### Minimum direct gap across crystals of two elements: a search for a target value

Which of 10 crystals of two elements has a minimum direct gap of 7.50 eV, within 0.10 eV? We calculate the minimum direct gap candidate by candidate with vdW-DF3-opt1 in Quantum ESPRESSO.

The candidates and their known mean atomic mass are:

```
candidate    structure  mean atomic mass (u)
CaF2          fluorite                 26.02
GaN           P4_2/mnm                 41.87
AlAs       zinc blende                 50.95
ZnS             P6_3mc                 48.72
WO3             P4/ncc                 57.96
Sb2S3            P-3m1                 67.94
Sb2Te3           P-3m1                125.26
GaN           wurtzite                 41.87
ZrO2            P2_1/c                 41.07
AlAs          wurtzite                 50.95
```

Among crystals of two elements, a higher mean atomic mass has mostly gone together with a smaller minimum direct gap in earlier results, and the search makes use of this.

We start with ZrO2. The calculation gives 3.65 eV.

Too low. Next comes CaF2, with a lower mean atomic mass of 26.02 u. We obtain 7.48 eV.

This crystal is the one the search looks for, and the search ends after two runs.